Target for this search: a strain normal to the plane of -1.37 % for AlIn3N4 (Cm), within 0.10 %, set by choosing the biaxial strain in the (001) plane. The runs are done with r2SCAN in VASP 6.6.1. We can run the calculations at -1.5, -0.75, +0.75 and +1.5 %, and at no other settings.

Starting at +0.75 %, the calculation gives -0.69 %. The value so far is too high. Because a crystal that is stretched in a plane usually gets thinner across it, the next run uses +1.5 %, which gives -1.38 %. Here the result falls within the tolerance around the target -1.37 %, and the search ends. By interpolation, the value would be exactly -1.37 % at about +1.489 %.